## ZnIn2Se4 (I-42m): density controlled by share of Se replaced by Te

The target is a density of 5.57 g/cm³ for ZnIn2Se4 (I-42m), to within 0.02 g/cm³. The setting varied is share of Se replaced by Te, and each run uses PBE+D3(BJ) in SIESTA 5.4.2. Runs exist for 0, 25, 50, 75 and 100 % only.

The first run, at 100 %, gives 5.66 g/cm³.

Too high a value at the very first setting, which lies at one end of the range, leaves settings on one side only. Of these, 75 % is tried next and gives 5.58 g/cm³.

With that, the result lies within the tolerance, and the search stops after two runs.